So for TiMo7 (Cmmm), we're looking for the biaxial strain in the (100) plane where the density comes out at 9.97 g/cm³, within 0.02 g/cm³. The runs are PBEsol, done in VASP. Runs are possible at -3, -2, -1 and 0 %. That's the full list.

The first run is at 0 %, and it gives 9.73 g/cm³. So far the value is too low. We know that stretching a crystal usually lowers its density. So the next setting is -2 %. It gives 9.97 g/cm³. This one is within the tolerance. So we are finished. It took two runs.